## On the biaxial strain in the (0001) plane required for a given in-plane stress of NiCu3Pt2 (P-3m1)

I searched for the biaxial strain in the (0001) plane that gives NiCu3Pt2 (P-3m1) an in-plane stress of 5.60 GPa, accepting a deviation of 0.70 GPa. All runs used PBE with VASP. The available settings are limited to -2, -1, +1 and +2 %, so the answer has to be taken from among these.

At −1 %, the calculation gives −3.59 GPa.

At this point the result is too low. It is known that more stretching needs more tensile stress, so the search moves to +2 %. This gives 5.65 GPa.

With the result inside the tolerance, the search stops at this point.

Exactly 5.60 GPa would be expected at about +1.98 %, by interpolation between the runs.